The aim was to find which of 8 crystals of two elements had a density of 6.904 g/cm³, within 0.300 g/cm³. The density was calculated for one candidate at a time with revTPSS in VASP. Each candidate's mean atomic mass was available in advance and is tabulated here.

| candidate | structure | mean atomic mass (u) |
|---|---|---|
| TaC | rock salt | 96.48 |
| Ge3N4 | I-43d | 39.13 |
| TiRh | CsCl type | 75.39 |
| InSb | rock salt | 118.29 |
| SnC | P6_3mc | 65.36 |
| Mg2Si | antifluorite | 25.56 |
| TaAl12 | Im-3 | 38.83 |
| TbO | rock salt | 87.46 |

Among crystals of two elements, a higher mean atomic mass had mostly gone with a higher density in earlier results. The search used this as a guide, within crystals of two elements only.

1. Candidate 1, TiRh, gave a density of 8.604 g/cm³.
2. Above target, so the search moved to a lower mean atomic mass: SnC (65.36 u) gave 6.699 g/cm³.

The match was found here, after two runs.